**Picking a crystal from point defects in crystals that contain aluminium to match a set defect formation energy**

Problem: which of 14 point defects in crystals that contain aluminium has a defect formation energy of -2.2 eV, within 0.5 eV? I calculate the defect formation energy with PBEsol in Quantum ESPRESSO, one candidate at a time. The table below shows the outward shift of the neighbours for every candidate, taken from earlier calculations.

| candidate | crystal structure | defect | mean outward shift of neighbours (Å) |
|---|---|---|---|
| YScAl2In2N6 | P3m1 | Al vacancy (site 2 of 2), cell of 35 atoms | 0.175 |
| AlGaIn2O6 | P-6m2 | In vacancy, cell of 29 atoms | 0.250 |
| TiNb2AlC2 | P3m1 | Al vacancy (next to 6 Al, 3 Nb and 3 Ti), cell of 47 atoms | -0.013 |
| AlGa2InO6 | Cm | O vacancy (next to 2 Al, 1 Ga and 1 In), cell of 29 atoms | -0.020 |
| AlGa2N3 | Imm2 | Al vacancy, cell of 29 atoms | 0.213 |
| Al3InN4 | P3m1 | In vacancy (site 2 of 2), cell of 47 atoms | 0.048 |
| InAlN2 | R-3m | Al-on-In antisite, cell of 28 atoms | -0.133 |
| GaAl3N4 | P-43m | Ga vacancy, cell of 31 atoms | 0.162 |
| Al2GaN3 | P3m1 | N vacancy (next to 1 Al and 3 Ga), cell of 23 atoms | -0.068 |
| GaAlSb2 | Pm | Sb vacancy (site 3 of 6), cell of 23 atoms | -0.265 |
| ScAlBi2O6 | R3 | Al-on-Bi antisite (site 2 of 2), cell of 30 atoms | -0.291 |
| LiAl | R-3m | Li-on-Al antisite, +2% biaxial strain in the (111) plane, cell of 32 atoms | -0.048 |
| Sc2Al3GaN6 | Cm | N vacancy (next to 1 Al, 1 Ga and 2 Sc), cell of 35 atoms | -0.102 |
| Al3In3Sb4P2 | P3m1 | Al-on-In antisite (site 1 of 3), cell of 36 atoms | -0.138 |

In earlier results for point defects in crystals that contain aluminium, the defect formation energy is mostly higher when the outward shift of the neighbours is larger. This tells me which candidate to try.

1. I begin with the N vacancy in Sc2Al3GaN6 and get a defect formation energy of 3.7 eV.
2. To bring the value down I need a smaller outward shift of the neighbours, so I calculate the Al-on-Bi antisite in ScAlBi2O6 (-0.291 Å) and find -2.5 eV.

The result is within the tolerance, so this is the crystal I wanted.